For GeO2 (rutile), we look for the biaxial strain in the (001) plane at which the Poisson's ratio comes to 0.2537, allowing a deviation of 0.0010. Each run uses PBEsol in Quantum ESPRESSO. Calculations are available only at the following settings: 0, +0.5, +1 and +1.5 %.

The first run, at 0 %, gives 0.2595. Our first choice was an extreme setting, and it produced a value that is too high. Only one side of the range is left to search. Running +1 % gives 0.2469. Drawing a straight line through the last two points gives an estimate of about +0.46 %. We run the nearest setting, +0.5 %, and get 0.2533. Here the result meets the target within the tolerance, and the search is complete after three runs.